This section seeks, among 13 crystals that contain bromine, one whose Debye temperature is 153.6 K within 10.0 K. Each candidate is calculated in turn with MACE-MPA-0 in MACE 0.3.16.

From earlier calculations, the volume per atom is available for every candidate. These values appear in the table that follows.

| candidate | volume per atom (Å³) |
|---|---|
| CsTlIBr2 (P4/mmm) | 44.17 |
| NaSr2BrO6 (Fm-3m) | 12.81 |
| SbBrO2 (P4/mmm) | 20.86 |
| Li2IBr (P4/mmm) | 24.55 |
| Ba2LiBrO6 (Fm-3m) | 13.59 |
| La2Br3Cl3 (P-6) | 29.50 |
| NaScPBr (R3m) | 24.16 |
| Rb2SnBr6 (Fm-3m) | 37.44 |
| CsScPBr (R3m) | 30.86 |
| CuAgIBr (R3m) | 29.60 |
| Na3BrCl2 (P-6m2) | 25.09 |
| Li4IBr3 (Pm-3m) | 22.85 |
| CaCdAsBr (P-6m2) | 31.17 |

Within crystals that contain bromine, earlier results show that the Debye temperature is mostly lower where the volume per atom is larger. This tendency guides the selection.

Starting with NaSr2BrO6, the calculation gives 457.5 K. Too high a result points to a larger volume per atom, and Rb2SnBr6, at 37.44 Å³, is calculated next, yielding 113.9 K. A straight line through the last two results puts the target at a volume per atom of about 34.59 Å³. Of the candidates left, CaCdAsBr comes nearest at 31.17 Å³, and it gives 149.5 K. The tolerance is satisfied, which identifies this crystal as the one the search was looking for.